### Screening crystals of space group P-3m1 that contain copper by density of states near the Fermi level

The aim is a crystal with a density of states near the Fermi level of 0.25 states/eV per atom, within 0.03 states/eV per atom, chosen from 9 crystals of space group P-3m1 that contain copper. Candidates are calculated one by one with PBEsol in CP2K 2026.2.

Each candidate comes with a known mean atomic mass, given in this table.

| candidate | mean atomic mass (u) |
|---|---|
| Al2Cu | 39.17 |
| Cu3Pt2 | 116.16 |
| Ta3Cu2 | 133.99 |
| Cu3Bi2 | 121.72 |
| CuAuSn2 | 124.48 |
| NiCuSb2 | 91.44 |
| Cu2Pt3 | 142.47 |
| Al3Cu2 | 41.61 |
| LiCuSn2 | 76.98 |

For crystals of space group P-3m1 that contain copper, I know from earlier results that the density of states near the Fermi level mostly rises with the mean atomic mass. Where I need a higher density of states near the Fermi level, I pick a candidate whose mean atomic mass is higher.

Starting with LiCuSn2, I get 0.34 states/eV per atom.

Too high, then. I move to Al3Cu2, whose mean atomic mass is lower at 41.61 u, and get 0.26 states/eV per atom.

This is near enough to 0.25 states/eV per atom, and I take this crystal as the one sought.